# The biaxial strain in the (001) plane needed for a chosen phonon-limited resistivity at 300 K in TiAl3 (I4/mmm)

Target: a phonon-limited resistivity at 300 K of 9.2 μΩ cm for TiAl3 (I4/mmm), with a tolerance of 0.1 μΩ cm. We vary the biaxial strain in the (001) plane and calculate each case with PBEsol in the unnamed plane-wave code. Only -0.75, 0, +0.75 and +1.5 % are possible settings for a run here.

Starting from 0 %, we obtain 9.9 μΩ cm. This is above the target, and one run is not enough to know which way to move. At +0.75 % the result is 10.7 μΩ cm. A straight line through the last two runs reaches the target at about -0.66 %. The nearest available setting is -0.75 %, and it gives 9.2 μΩ cm. This is close enough to 9.2 μΩ cm, within the tolerance. The search ends after three runs.